### Screening net spin moments per atom of crystals of space group P6_3/mmc

Goal: find, among 13 crystals of space group P6_3/mmc, a crystal whose net spin moment per atom is 2.316 μB within 0.100 μB. Calculations use PBE+U in VASP, one candidate at a time.

Volumes per atom for each candidate, from earlier calculations:

\begin{tabular}{lr}
\hline
candidate & volume per atom (Å³) \\
\hline
ScMn4AlO7 & 12.71 \\
AlGaCo4O7 & 11.37 \\
Gd9Nb4As & 27.83 \\
Ba3Cr2WO9 & 13.76 \\
GaInNi2O5 & 11.92 \\
Mn4GaInO7 & 13.36 \\
Cs3Zn2CoF9 & 16.48 \\
KV3Ge2O9 & 14.33 \\
Eu4Al2Si3 & 25.60 \\
Gd2NiP2 & 19.83 \\
GdNi9As5 & 14.42 \\
Cs3ZnNi2F9 & 16.13 \\
Ba3VRh2O9 & 13.43 \\
\hline
\end{tabular}

Among crystals of space group P6_3/mmc, a larger volume per atom has mostly gone with a larger net spin moment per atom in earlier results, so the choice is made with that in mind.

The search starts with AlGaCo4O7, whose net spin moment per atom comes out at 0.000 μB. With the value too low, Gd2NiP2 comes next for its larger volume per atom of 19.83 Å³, and it gives 2.843 μB. A linear estimate from the last two results places the target near a volume per atom of 18.26 Å³. The closest remaining candidate is Cs3Zn2CoF9 (16.48 Å³), which gives 0.200 μB. No crystal found for the target of 2.316 μB. According to the guiding rule and the results collected, a suitable crystal would have its volume per atom somewhere from 16.48 Å³ to 19.83 Å³. None of the remaining untried candidates has a volume per atom in that window. Closest was Gd2NiP2, at 2.843 μB.